The question is simple: for which share of Co replaced by Ru does the lattice parameter a of Co5Mo3 (R32) come to 6.819 Å, within a margin of 0.020 Å? Calculations with PBEsol in VASP 6.6.1 supply the answer. The calculations can only be run at a fixed set of settings, however: 0, 20, 60, 80 and 100 %.

At 60 %, the starting point, the result is 6.661 Å. Too low, then. Since one result says nothing about the direction of change, a further run follows at 0 %, producing 6.365 Å. On a straight line through the last two points, the target falls at about 92 %. The closest setting we can use is 100 %, and it yields 6.807 Å. The result is within the tolerance, so the search finishes after three runs.